Screening films with (11-20) faces that contain selenium for a wanted electron affinity

Among 13 films with (11-20) faces that contain selenium, one with an electron affinity of 4.07 eV (tolerance 0.04 eV) is sought. Each candidate is calculated in turn with PBEsol in GPAW 26.7.0. The crystal structures were relaxed beforehand with r2SCAN. Earlier calculations give the band gap of each candidate:

| candidate | crystal structure | film | band gap (eV) |
|---|---|---|---|
| Ca3SeS2(11-20) | P-6m2 | 8.0 Å | 2.2 |
| ZnHgTeSe(11-20) | P3m1 | 8.6 Å | 1.1 |
| Hg2SeS(11-20) | P3m1 | 10.6 Å | 0.6 |
| GeSnSeS(11-20) | R3m | 4.0 Å | 1.1 |
| Zn2BeSe2S(11-20) | P3m1 | 9.5 Å | 2.4 |
| MgSe(11-20) | – | 8 Å, Se at the surface | 2.8 |
| ZnBeCdSe3(11-20) | P3m1 | 4.0 Å | 2.7 |
| Mg2TeSe(11-20) | – | 8 Å, Te at the surface | 2.7 |
| Mg4Se3S(11-20) | P-6m2 | 11.1 Å | 2.2 |
| GeSnTeSe(11-20) | R3m | 6.3 Å | 0.7 |
| ZnHgSeS(11-20) | R3m | 4.0 Å | 2.0 |
| Cd2TeSe(11-20) | P3m1 | 8.9 Å | 1.5 |
| NaInSe2(11-20) | R-3m | 9.9 Å | 0.9 |

In earlier results for films with (11-20) faces that contain selenium, band gaps and electron affinities mostly move in opposite directions, a larger band gap going with a smaller electron affinity. This guides the choice.

ZnHgTeSe(11-20) comes first and yields 4.32 eV.

Above the target, so a larger band gap is needed: Cd2TeSe(11-20), at 1.5 eV, gives 4.09 eV.

This crystal is therefore the answer, found after two runs.